The question was at which share of Pt replaced by Ir the mean nearest-neighbour distance of Pt (fcc) reaches 2.796 Å, to within 0.003 Å. I've tried to answer it with PET-OMat-S calculations in UPET 0.3.1. We can run at 0, 25, 50, 75 and 100 %, but not at anything in between or beyond those.

Starting at 100 %, I obtained 2.738 Å. The opening run took the setting at one limit of the range and fell short. Every remaining candidate therefore lay on one side, and 50 % came next, giving 2.763 Å. The change was in the right direction, only too small. The next run, further on at 0 %, gave 2.806 Å. As the target is bracketed by the runs at 0 % and 50 %, I chose a point in between, 25 %, which gave 2.790 Å. So the search ends without a match. The target, 2.796 Å, falls between the results for the neighbouring settings 0 % and 25 %, and neither is within the tolerance. The closest result is 2.790 Å, for 25 %. On a straight line between the two, the target would be met at about 16 %.